The target for BaMoO3 (cubic perovskite) is a lattice parameter a of 4.0179 Å, within 0.0070 Å. The setting to find is the pressure, and PW91+U calculations in VASP are used for it. The available settings are 0, 5, 10, 15 and 20 GPa, and no others.

The first run, at 20 GPa, gives 3.9475 Å. The value so far is too low. Since pressure usually shortens the lattice parameters, the next setting to try is 15 GPa. It gives 3.9746 Å.

A straight line through the last two runs reaches the target at about 7.0 GPa. The nearest available setting is 5 GPa, which gives 4.0376 Å. The last two runs, joined by a straight line, point to about 8.1 GPa. So the next run is at 10 GPa, the nearest setting available, and it gives 4.0045 Å. This search comes up empty. The results for 5 GPa and 10 GPa, which are next to each other, bracket 4.0179 Å, but neither is within the tolerance. 10 GPa gets closest, at 4.0045 Å. A straight line between them crosses the target at roughly 8.0 GPa.